# Finding a target surface energy among films with (11-20) faces

This search covers 11 films with (11-20) faces. The target is a surface energy of 0.95 J/m², within 0.03 J/m². We run PBE in VASP for one candidate at a time. For each candidate, the mean nearest-neighbour distance is known from earlier work. Here are the values.

| candidate | crystal structure | film | mean nearest-neighbour distance (Å) |
|---|---|---|---|
| Ga2CO(11-20) | P3m1 | 5.0 Å | 1.937 |
| In2SbAs(11-20) | R3m | 4.5 Å | 2.686 |
| Ni2PtSi6(11-20) | P-3m1 | 5.9 Å | 2.336 |
| Ga2SbAs(11-20) | R3m | 6.4 Å | 2.535 |
| ZnSiSb2(11-20) | P3m1 | 8.6 Å | 2.577 |
| Al(11-20) | hcp | 10.0 Å | 2.768 |
| MgIn2N2(11-20) | R-3m | 6.7 Å | 2.148 |
| GeTe(11-20) | R3m | 12.7 Å | 2.809 |
| MgZn4SeS4(11-20) | R3m | 7.8 Å | 2.327 |
| B2SbP(11-20) | P3m1 | 5.2 Å | 1.987 |
| AlGa2As2P(11-20) | P3m1 | 8.0 Å | 2.411 |

Which candidate comes next? For films with (11-20) faces, earlier results help. A larger mean nearest-neighbour distance there mostly means a lower surface energy.

For MgZn4SeS4(11-20), the first candidate, the surface energy is 0.34 J/m². The result is too low, so we go to a smaller mean nearest-neighbour distance. The next candidate is Ga2CO(11-20) (mean nearest-neighbour distance 1.937 Å). We get 1.18 J/m². A straight line through the last two results reaches the target at a mean nearest-neighbour distance of about 2.044 Å. The nearest remaining candidate is B2SbP(11-20), with 1.987 Å. We get 0.93 J/m². This value is close enough to 0.95 J/m². We have found our crystal.